# Finding the biaxial strain in the (0001) plane at which MgGaInO4 (R3m) reaches a target in-plane stress

At which biaxial strain in the (0001) plane the in-plane stress of MgGaInO4 (R3m) comes to 2.097 GPa, within 0.400 GPa, is settled here by calculations with PBEsol in Quantum ESPRESSO. Within this work, runs are possible at -1.6, -0.8, +0.8 and +1.6 % and at no other settings.

Starting at −0.8 %, the calculation gives −2.202 GPa. It is known that more stretching needs more tensile stress. With the present value too low, the next run therefore uses +0.8 %, which yields 2.155 GPa. With this value inside the tolerance, the search is complete after two runs. Between the runs, interpolation places exactly 2.097 GPa at about +0.779 %.